For Ta4CN (P312), the biaxial strain in the (11-20) plane is sought at which the strain normal to the plane comes to −1.399 % (within 0.100 %). Calculations with PBEsol in VASP 6.6.1 were used for this. Only a fixed set of settings can be used for the runs, namely -1.6, -0.8, +0.8 and +1.6 %.

The initial run was done at +0.8 % and yields −0.702 %. The value so far is too high. Since a crystal that is stretched in a plane usually gets thinner across it, the next run uses +1.6 %, which gives −1.355 %. The target of −1.399 % is thus met within tolerance, and the search stops here.